## Finding the pressure that gives LuScSi2O7 (C2) its wanted minimum direct gap

For LuScSi2O7 (C2), we search for the pressure that brings the minimum direct gap to 6.33 eV, within 0.01 eV. Each run uses mBJ in VASP. Before these calculations, the crystal structures were relaxed with r2SCAN. Only the settings 0, 2, 4 and 8 GPa are available for a run, and the search stays within them.

Starting at 0 GPa, we find 6.07 eV.

The search starts at the end of the available range, but the value there is too low. As a result, every remaining candidate lies on one side, and 4 GPa comes next. It yields 6.21 eV.

The last two runs, joined by a straight line, point to about 7.4 GPa. At 8 GPa, the nearest available setting, we find 6.34 eV.

With this value inside the tolerance, no further run is needed.